Using PBE in the unnamed code, we searched among 14 crystals of space group Cmmm that contain carbon for one whose density is 10.5 g/cm³, allowing a deviation of 0.4 g/cm³, and calculated the candidates one by one. The following table lists the candidates together with their mean atomic mass, known in advance.

```
candidate  mean atomic mass (u)
PbC                       109.6
ZrTi3C4                    35.4
W2C3                       80.7
TaWC2                      97.2
TiC                        29.9
BC5                        11.8
Hf5C3                     116.1
Si3C                       24.1
B3C2                       11.3
AlGaC4N4                   20.1
KC                         25.6
WSi2C3                     46.0
Zr3TiC4                    46.2
BaSi2C2                    43.5
```

Among crystals of space group Cmmm that contain carbon, a higher mean atomic mass has generally gone together with a higher density in earlier results, so the search was steered accordingly.

The first candidate was KC, whose density came out as 1.9 g/cm³. The result was too low. We therefore chose a candidate with a higher mean atomic mass, PbC with 109.6 u, and obtained 10.4 g/cm³. This is the crystal that was sought, so the search ended here after two runs.